Which of 15 crystals of three elements has a band gap of 2.30 eV, within 0.20 eV? To find out, the band gap was calculated for one candidate after another with GLLB-SC in GPAW. The geometries come from an earlier relaxation with PBE.

The mean atomic mass was already available for all the candidates and is listed below.

```json
[
  {"candidate": "ZrTiS4 (P2_12_12)", "mean atomic mass (u)": 45},
  {"candidate": "Na3HF2 (C2/m)", "mean atomic mass (u)": 18},
  {"candidate": "GaAl3N4 (Pm)", "mean atomic mass (u)": 26},
  {"candidate": "CaPbTe2 (P4/mmm)", "mean atomic mass (u)": 126},
  {"candidate": "MgZn2O3 (P3m1)", "mean atomic mass (u)": 34},
  {"candidate": "Ti3SiO8 (P2/m)", "mean atomic mass (u)": 25},
  {"candidate": "ScInN2 (P-4m2)", "mean atomic mass (u)": 47},
  {"candidate": "SiGe5N8 (Pm)", "mean atomic mass (u)": 36},
  {"candidate": "ZrTiO4 (I-4m2)", "mean atomic mass (u)": 34},
  {"candidate": "Mg2GeSe4 (I-4)", "mean atomic mass (u)": 62},
  {"candidate": "KTaO3 (Cmcm)", "mean atomic mass (u)": 54},
  {"candidate": "ZnCd2Se3 (I-4m2)", "mean atomic mass (u)": 88},
  {"candidate": "ScAgS2 (R3m)", "mean atomic mass (u)": 54},
  {"candidate": "Zn3Se2S (Imm2)", "mean atomic mass (u)": 64},
  {"candidate": "SnPbCl4 (R-3m)", "mean atomic mass (u)": 78}
]
```

In earlier results for crystals of three elements, the mean atomic mass and the band gap mostly move in opposite directions, with a higher mean atomic mass going with a smaller band gap, and this guided the choice.

1. The search started with Mg2GeSe4, giving a band gap of 2.83 eV.
2. As this is too high, a crystal with a higher mean atomic mass was needed, and Zn3Se2S, at 64 u, gives 2.42 eV.

Zn3Se2S comes out at 2.42 eV, which meets the target of 2.30 eV, so two runs were enough.